### Which of the crystals that contain sodium has the required band gap?

Among 10 crystals that contain sodium, which one has a band gap equal to 0.674 eV, to within 0.100 eV? We answer this by calculating the band gap of candidates in turn, using MS2 in VASP 6.6.1. It should be borne in mind that the atomic positions and cell shapes come from a prior relaxation with r2SCAN. The mean atomic mass of each candidate is already known and is given in the table below.

| candidate | mean atomic mass (u) |
|---|---|
| NaSc2AgTe4 (P4/mmm) | 91.4 |
| CsNaBeF4 (P6_3) | 34.4 |
| NaSc2AgTe2Se2 (P4/mmm) | 79.2 |
| NaSb (P2_1/c) | 72.4 |
| NaMoO3F (P2_1/m) | 31.0 |
| NaLaZr2O6 (P4/mmm) | 44.0 |
| NaLaNb2O6 (P4/mmm) | 44.4 |
| KNaTeO3 (P3) | 39.6 |
| Na2TaNbO6 (R3) | 41.6 |
| NaLaTi2O6 (P4/mmm) | 35.4 |

Previous results for crystals that contain sodium suggest that a higher mean atomic mass generally accompanies a smaller band gap. The choice of candidate is guided by this. Take KNaTeO3 first. Its calculated band gap is 3.683 eV. Too high, so a higher mean atomic mass is wanted. We take NaSb (72.4 u), which yields 0.628 eV. This crystal is therefore the one we wanted, found after two runs.